Crystals that contain nitrogen screened for a target electronic permittivity

We seek, among 14 crystals that contain nitrogen, a crystal with an electronic permittivity of 7.9. A deviation of 0.2 is accepted. Each candidate is calculated separately with r2SCAN, using the unnamed plane-wave code.

Each candidate's band gap is available from earlier calculations. These values appear in the table that follows.

```
candidate         band gap (eV)
YSc3GaN5 (R3m)            0.705
InAlN2 (C2/m)             1.981
AlGa2N3 (I-4m2)           2.927
CdCN2 (R-3m)              2.783
ScGa5N6 (R3)              2.636
Sc3AlGaN5 (Imm2)          1.231
Al2GaB3N6 (P3m1)          4.182
Ge5SnN8 (Pm)              2.057
YSc3InN5 (R3m)            0.876
ScAlBN3 (P3m1)            3.057
B2AsN (Cm)                2.167
GaN (wurtzite)            2.351
Zr2N2O (I4/mmm)           2.041
Ca2H3NO6 (P-62m)          3.373
```

The choice is guided by a trend. For crystals that contain nitrogen, those with a larger band gap mostly show a lower electronic permittivity.

A first calculation, for InAlN2, gives an electronic permittivity of 6.6.

Too low. We move to a smaller band gap and select Sc3AlGaN5, with 1.231 eV. There the value is 8.0.

This is the crystal we were looking for.